Which of 14 point defects in crystals that contain nitrogen reaches a substitution energy of 4.958 eV, within 0.300 eV? To answer this, I computed the substitution energy of one candidate at a time with r2SCAN in the unnamed code. The change in volume per atom of every candidate is known from earlier calculations and is given in the following table.

```
candidate    crystal structure                      defect  change in volume (%)
Mg3N2                 P6_3/mmc   C-doped, cell of 70 atoms                  0.71
Ca3LiMgB3N6               R-3m   O-doped, cell of 28 atoms                  0.36
ZrTi4N5                   R-3m   B-doped, cell of 40 atoms                  0.85
Y4TaN5                      I4   O-doped, cell of 40 atoms                 -0.55
Zr3NbC2N2                 R-3m   W-doped, cell of 32 atoms                 -0.69
MoN                     P6_3mc  Sn-doped, cell of 32 atoms                  1.77
Y3AlN4                    R-3m   O-doped, cell of 32 atoms                 -0.59
HfMoCN                    P3m1  Zr-doped, cell of 36 atoms                  0.20
Ba2ZnAsN                P2_1/m  Al-doped, cell of 40 atoms                  0.24
MgSiN2                  Pna2_1  Sb-doped, cell of 32 atoms                  3.70
Al3GaP2N2                 P3m1   B-doped, cell of 32 atoms                  4.47
Si2N2O                  Cmc2_1  In-doped, cell of 40 atoms                  3.03
Ti2NbN3                 I4/mmm   W-doped, cell of 30 atoms                 -0.55
YSc5In2N8                  R3m  Si-doped, cell of 48 atoms                  3.96
```

I chose candidates using a trend seen in earlier results for point defects in crystals that contain nitrogen: those with a larger change in volume per atom mostly also have a higher substitution energy. The search opened with In-doped Si2N2O, which yielded 6.361 eV. That is too high. Moving to a smaller change in volume per atom, I calculated Sn-doped MoN, whose change in volume per atom is 1.77 %, and found 5.017 eV. This crystal is therefore the one I was looking for.